Among 9 crystals of space group P4_2/nmc, I'm looking for one whose band gap comes to 1.5 eV, within 0.2 eV. Method: r2SCAN in the unnamed plane-wave code, one candidate per run.

Earlier calculations give the volume per atom of every candidate, listed below.

| candidate | volume per atom (Å³) |
|---|---|
| WS2 | 17.45 |
| TiTe2 | 27.52 |
| Cd2O | 17.73 |
| HfO2 | 11.09 |
| GeS2 | 23.07 |
| Sc2F | 19.63 |
| SnO2 | 11.40 |
| TiO2 | 9.84 |
| ZrO2 | 11.30 |

For crystals of space group P4_2/nmc, previous results show the band gap is mostly smaller where the volume per atom is larger. We use this to pick the next candidate.

Starting with TiO2, the calculated band gap is 2.9 eV. That's too high, so next is a crystal with a larger volume per atom: SnO2, at 11.40 Å³. It gives 1.7 eV. So this crystal is the one, and no further candidates need checking.